Goal: a density of 8.510 g/cm³ for LuTa2InO8 (P2), within 0.020 g/cm³, by choosing the biaxial strain in the (001) plane. Method: PBEsol, run in VASP. Only the settings -1.5, 0, +1.5 and +3 % are open to us.

We begin at 0 %. The result is 8.796 g/cm³. At this point the value is too high. A known fact helps here: stretching a crystal usually lowers its density. It points the search toward +1.5 %. The value for +1.5 % is 8.652 g/cm³.

A linear estimate from the last two runs points to about +3.0 %. The closest setting we can use is +3 %. The result there is 8.513 g/cm³. This meets the target. At +3 %, the value is 8.513 g/cm³. The search took three runs.